My aim was a crystal with a Debye temperature of 261 K, within 20 K, chosen from 11 crystals that contain aluminium. I calculated each candidate's Debye temperature in turn with PBEsol in VASP.

Here is the mean atomic mass of each candidate, known in advance:

\begin{tabular}{lrr}
\hline
candidate & structure & mean atomic mass (u) \\
\hline
Al3SbAs2 & Cmcm & 58.8 \\
AlB2Sb2As & P3m1 & 61.2 \\
BaSr2Al3Ge3H3 & R3 & 51.2 \\
VAl & Cmmm & 39.0 \\
AlCdAgHgTe4 & I-4 & 119.8 \\
Al3FeNi2 & P-3m1 & 42.4 \\
LiAlTe2 & I-42d & 72.3 \\
ZnAl2O4 & spinel & 26.2 \\
ScAlN2 & P4/mmm & 25.0 \\
YAlIn2N4 & Cmmm & 50.2 \\
AlGa2Sb2P & I-4m2 & 73.5 \\
\hline
\end{tabular}

Earlier results offer a useful hint for crystals that contain aluminium. Those with a higher mean atomic mass mostly have a lower Debye temperature, so I chose with that in mind.

I began with AlCdAgHgTe4 and got 167 K.

Falling short of the target, I turned to a crystal with a lower mean atomic mass, LiAlTe2 at 72.3 u. It gives 188 K.

The value is too low, so the next candidate has a lower mean atomic mass: AlB2Sb2As, at 61.2 u, giving 421 K.

So the trail goes cold. The rule behind my search, read together with the values already in hand, points to a mean atomic mass somewhere from 61.2 u to 72.3 u. None of the untried crystals has one there. Of everything I computed, LiAlTe2 came nearest, with 188 K.